Aim of this series: the share of Y replaced by Ni giving YAl (CsCl type) a volume per atom of 17.688 Å³ within 0.600 Å³, found from runs with BEEF-vdW in VASP. Settings available for the runs: 0, 25, 50, 75 and 100 %. Nothing in between could be run.

The first run, at 0 %, gave 23.273 Å³. The result of the first run, made at an end of the range of settings, was too high. That left only the settings on one side. 50 % was tried next and gave 18.024 Å³. The result lay within the tolerance, so the search stopped there.